### Solution: choosing one of the crystals that contain tin by its band gap

I search 13 crystals that contain tin for a band gap of 2.071 eV, allowing 0.080 eV. One candidate at a time, I compute the band gap with PBE in CP2K. Earlier calculations give the volume per atom of each candidate, as listed below.

| candidate | structure | volume per atom (Å³) |
|---|---|---|
| Sr3TiSnO7 | I4mm | 14.2 |
| Si2Ge2SnC | Imm2 | 19.9 |
| KLaSn2O6 | Fm-3m | 14.0 |
| Ba2VSnO6 | P4/mmm | 13.9 |
| Si2Sn | Imm2 | 25.3 |
| Sc3Cd2AgSn3 | Amm2 | 23.2 |
| ZrTiSn2O8 | I-4 | 11.6 |
| Lu2Sn2O7 | C2/m | 16.0 |
| HfGeSn2N4 | Cm | 16.1 |
| TiSnO3 | Amm2 | 13.3 |
| CdCu2SnTe4 | I-42m | 31.7 |
| SiGeSn2 | R3m | 29.3 |
| Ni3Au3Sn2 | Pm | 16.4 |

I choose using a trend from earlier results for crystals that contain tin: where the volume per atom is larger, the band gap is mostly smaller.

My first choice is Sc3Cd2AgSn3, which gives 0.000 eV.

The result is below the target. Next I try ZrTiSn2O8, whose volume per atom is smaller (11.6 Å³), and obtain 2.093 eV.

This is the crystal I was looking for, found after two runs.